A search of crystals of four elements for a given mean nearest-neighbour distance

Which of 10 crystals of four elements reaches a mean nearest-neighbour distance of 2.537 Å, within 0.030 Å? Candidates are calculated one after another with LDA in GPAW 26.7.0.

Each candidate's mean atomic mass is known in advance:

```
candidate,structure,mean atomic mass (u)
ReMoSe2S2,P3m1,84
CsNaMgSe2,P-4m2,68
AlInSbAs,Pmm2,85
Hf4SiGe3S4,I-42m,91
TiAlWC,P6_3mc,68
Y3ScGa2N6,C2/m,45
Li2MoGeO6,R-3,28
Al2GaSbAs2,P3m1,66
ScAlCdCu,F-43m,62
BaCaTi2O6,P4/mmm,37
```

In earlier results for crystals of four elements, the mean atomic mass and the mean nearest-neighbour distance mostly rise together. A candidate with a higher mean atomic mass is therefore expected to have a larger mean nearest-neighbour distance.

1. The first candidate is ReMoSe2S2, with a mean nearest-neighbour distance of 2.413 Å.
2. The value is too low. Hf4SiGe3S4, whose mean atomic mass is higher at 91 u, gives 2.591 Å.
3. The last two results, joined by a straight line, point to a mean atomic mass of about 89 u. Next is AlInSbAs (85 u): 2.556 Å.

This is close enough to 2.537 Å. The crystal sought has been found after three runs.